Finding the pressure at which ZnPb2Te2Se (P3m1) has the desired lattice parameter a

This search concerns ZnPb2Te2Se (P3m1): which pressure brings its lattice parameter a to 4.254 Å, within 0.010 Å? Each run is a calculation with PET-OMat-S in UPET. The runs are restricted to the settings 0, 1.5, 3 and 6 GPa. Intermediate values cannot be computed.

The search begins at 0 GPa, with a result of 4.372 Å.
As pressure usually shortens the lattice parameters, and the present result is too high, the setting 1.5 GPa lies on the appropriate side. Its run gives 4.314 Å.
By a linear estimate from the last two runs, the target lies near 3.1 GPa. The closest available setting, 3 GPa, gives 4.258 Å.
The run at 3 GPa gives 4.258 Å, which meets the target. Three runs were needed in total.